We look for the strain along a shortest lattice vector under uniaxial stress that brings the minimum direct gap of WTe2 (single layer) to 1.36 eV. A deviation of 0.02 eV is allowed. The method is PBEsol, in VASP 6.6.1. Runs are possible only at -3, -1.5, 0, +1.5 and +3 %.

At 0 %, the first run gives 1.20 eV. Too low. One point cannot show the direction. We try +3 % and get 1.06 eV. A linear estimate from the last two runs gives about -3.4 %. The closest setting we can use is -3 %. The result is 1.36 eV. That is close enough. The search took three runs.